### Mean nearest-neighbour distance of Na2GeO3 (Cmc2_1) as a function of biaxial strain in the (001) plane

PBE calculations with VASP locate the biaxial strain in the (001) plane giving Na2GeO3 (Cmc2_1) a mean nearest-neighbour distance of 1.989 Å (tolerance 0.001 Å). Calculations are available only at 0, +0.75, +1.5 and +2.25 %.

We begin at 0 % and obtain 1.963 Å. The value is too low. Since stretching a crystal usually moves its atoms apart, the next setting is +1.5 %, which gives 1.980 Å.

A linear estimate from the last two runs points to about +2.29 %. We run the nearest setting, +2.25 %, and obtain 1.989 Å. This satisfies the tolerance, and the search is complete after three runs.